This study searches for the share of Ga replaced by Al that brings the band gap of Ga4Te2SeS (P3m1) to 0.56 eV, to within 0.02 eV, using LDA calculations in PySCF. Structural relaxation was carried out in advance with PBE+D3(BJ), and the values were calculated for those structures. Only the settings 0, 25, 50, 75 and 100 % were available for the runs.

The search begins at 0 %, with a result of 0.34 eV. The opening run sat at one end of the available settings, and the value it produced was too low. The remaining candidates all lie on one side, so 50 % comes next. Its result is 0.55 eV. The value is close enough to the target, and the search ends after two runs.